Calculations with optB88-vdW in SIESTA are performed on one candidate at a time to find which of 11 crystals of four elements has an effective electron mass of 0.54 mₑ, within 0.06 mₑ. Prior to these calculations, the structures were relaxed with PBE+D3(BJ).

As a starting point, the minimum direct gap of each candidate, as determined in earlier calculations, is shown below.

| candidate | minimum direct gap (eV) |
|---|---|
| W3MoSe2S6 (Cm) | 1.4 |
| HfZnAl2O6 (P-3m1) | 1.2 |
| Li2NbPS6 (R3) | 0.9 |
| BiSbTe2S (R3m) | 0.5 |
| Al2CdSiO6 (P-3m1) | 0.4 |
| Cu2WSe2S2 (Cmm2) | 1.5 |
| BiSbTeSe2 (R3m) | 0.4 |
| W3MoTe4Se4 (Cm) | 0.8 |
| GaInSeS (P-6m2) | 0.5 |
| Ga4TeSeS2 (P3m1) | 0.3 |
| LaNbN2Cl2 (R3m) | 1.8 |

Earlier results indicate that, within crystals of four elements, the effective electron mass mostly rises with the minimum direct gap: those with a larger minimum direct gap have a larger effective electron mass. The search was directed on this basis.

For BiSbTe2S, the first crystal calculated, the effective electron mass comes out as 0.33 mₑ. The result lies below the target. Accordingly, W3MoTe4Se4, whose minimum direct gap of 0.8 eV is larger, is calculated next and gives 0.52 mₑ. This crystal meets the target within the tolerance and is thus the one being looked for.